Locating a prescribed density among crystals that contain zinc

Which of 14 crystals that contain zinc has a density of 6.662 g/cm³, to within 0.100 g/cm³? To answer this, candidates are calculated one after another with vdW-DF, using SIESTA 5.4.2. The search can draw on the mean atomic mass, which is known for each candidate and listed below.

| candidate | mean atomic mass (u) |
|---|---|
| TaZnO3 (cubic perovskite) | 58.87 |
| LaZnAg (P-6m2) | 104.05 |
| MgZn2 (cubic Laves) | 51.69 |
| ZnCu (CsCl type) | 64.46 |
| ZnHg3Se2S2 (P3m1) | 111.15 |
| ZnO (P4_2/mnm) | 40.69 |
| ZnO (zinc blende) | 40.69 |
| Mg2ZnCdO4 (R3m) | 36.30 |
| ZnWO4 (P2/c) | 52.20 |
| Mg6ZnCdO8 (C2/m) | 28.23 |
| ZnCdSeS (P3m1) | 72.21 |
| ZnO (rock salt) | 40.69 |
| ZnSiN2 (R3m) | 30.37 |
| MnZn3 (P6_3/mmc) | 62.77 |

The choice among the candidates draws on earlier results for crystals that contain zinc, in which those with a higher mean atomic mass mostly also have a higher density.

1. The search started from ZnO (zinc blende), for which the calculated density is 5.252 g/cm³.
2. The result lies below the target. Accordingly, ZnCdSeS was selected, whose mean atomic mass of 72.21 u is higher. Its calculation yielded 4.645 g/cm³.
3. The result for ZnCdSeS did not follow the rule of thumb and moved away from the target. The mean atomic mass is therefore not the sole determinant, and the search continues. As the value is too low, the search moved to a higher mean atomic mass, taking ZnHg3Se2S2 (111.15 u). The outcome was 6.657 g/cm³.

This crystal is therefore the one sought, and the search is concluded after three runs.